Finding the strain along [001] under uniaxial stress at which Ge5C3 (P-43m) has the required maximum zone-centre phonon frequency without LO shift

The aim is to find the strain along [001] under uniaxial stress at which the maximum zone-centre phonon frequency without LO shift of Ge5C3 (P-43m) comes to 588.4 cm⁻¹, within 0.6 cm⁻¹, using PBE calculations in GPAW 26.7.0. Calculations can be carried out only at the following settings: -2, -1, 0, +1 and +2 %.

The search starts at 0 %, which gives 594.2 cm⁻¹. A second run at +1 % is needed, as the value is too high and one point does not show the direction. It gives 591.6 cm⁻¹.

A straight line through the last two runs reaches the target at about +2.2 %. The nearest available setting is +2 %, which gives 588.4 cm⁻¹. That result lies within the tolerance, so the search stops here after three runs.

The table below gives every run from this study in the order it was carried out.

```
strain (%)  max. phonon at Γ, no LO shift (cm⁻¹)
0                                          594.2
1                                          591.6
2                                          588.4
```